Goal: a width of the top valence band of 0.8 eV, within 0.1 eV, among 10 crystals that contain magnesium. Candidates are calculated singly with PBEsol in the unnamed code. Table: shortest interatomic distance for each candidate, taken from earlier calculations.

| candidate | shortest distance (Å) |
|---|---|
| MgF2 (rutile) | 1.990 |
| KMgF3 (cubic perovskite) | 1.996 |
| MgO (P6_3/mmc) | 2.017 |
| MgAl2O4 (spinel) | 1.923 |
| MgO (rock salt) | 2.107 |
| MgSnO3 (R-3) | 2.039 |
| MgF2 (Pa-3) | 2.023 |
| MgTe (wurtzite) | 2.787 |
| Mg2Si (Fm-3m) | 2.739 |
| MgBr2 (CdI2 type) | 2.646 |

Earlier results for crystals that contain magnesium show that those with a larger shortest interatomic distance mostly have a larger width of the top valence band. This guides the choice of the next candidate.

1. For the first candidate, MgBr2, the result is 1.5 eV.
2. The result is too high. With a smaller shortest interatomic distance of 2.107 Å, MgO (rock salt) is next and gives 1.8 eV.
3. Against the rule of thumb, MgO (rock salt) moved the value away from the target. The shortest interatomic distance alone does not decide the outcome. With the result too high, we chose MgAl2O4, whose shortest interatomic distance of 1.923 Å was smaller. Its calculation gave 0.3 eV.
4. The linear estimate from the last two results places the target near a shortest interatomic distance of 1.984 Å. The closest candidate left is MgF2 (rutile) (1.990 Å), which yields 0.8 eV.

The search ends with MgF2 (rutile), whose value of 0.8 eV meets the target of 0.8 eV.